This section follows a search for the strain along [11-20] under uniaxial stress that gives CaCdGeP2 (P6_3mc) a volume per atom of 22.481 Å³, within 0.010 Å³, the volume per atom being calculated with PBEsol in the unnamed plane-wave code. The calculations, however, can be carried out only at the settings -2, -1, 0, +1 and +2 %, and the answer must therefore be sought among these values.

We begin at 0 %, where the calculation gives 22.654 Å³. It is known that stretching a crystal usually gives it more volume. With the current value too high, this fixes the side on which the search must continue, and the run with -2 % returned 22.474 Å³.

This meets the target 22.481 Å³ within the tolerance, which concludes the search after two runs. The setting that gives exactly 22.481 Å³ lies, by interpolation between the runs, at about -1.92 %.